### Screening crystals of three elements for a target maximum zone-centre phonon frequency without LO shift

The task is to pick out, among 14 crystals of three elements, one with a maximum zone-centre phonon frequency without LO shift of 644 cm⁻¹, within 30 cm⁻¹. Each candidate is calculated in turn with PET-OMat-S in UPET.

Earlier calculations already provide the bulk modulus of each candidate, listed in the table below.

```
candidate  structure  bulk modulus (GPa)
CaZrPt4        F-43m              166.85
CoCuSn4       P4/mmm               62.54
GeTeO4          Cmmm              161.83
AlGaAg          R-3m               59.29
TaSi4C5         P3m1              199.60
TaNbSe8         P422               50.69
Ag5AuSn2        Pmm2               78.24
Re2MoO9       P4/mmm              222.81
YZnIn           Imma               60.30
TaCrN2         P-6m2              265.89
HfSnO4          Cmmm              189.19
LuFePt          Imma              117.85
ZrSi5N8          I-4              217.95
InAg6Sn        Fm-3m               74.49
```

In earlier calculations on crystals of three elements, a higher bulk modulus has mostly been accompanied by a higher maximum zone-centre phonon frequency without LO shift, which gives the search a sensible direction. First in line is ZrSi5N8, with a calculated maximum zone-centre phonon frequency without LO shift of 939 cm⁻¹. Since the value is above the target, the search moves to a crystal with a lower bulk modulus, namely GeTeO4 (161.83 GPa), which gives 632 cm⁻¹. The result sits close enough to the target to settle the matter, and the search ends with this crystal after two runs.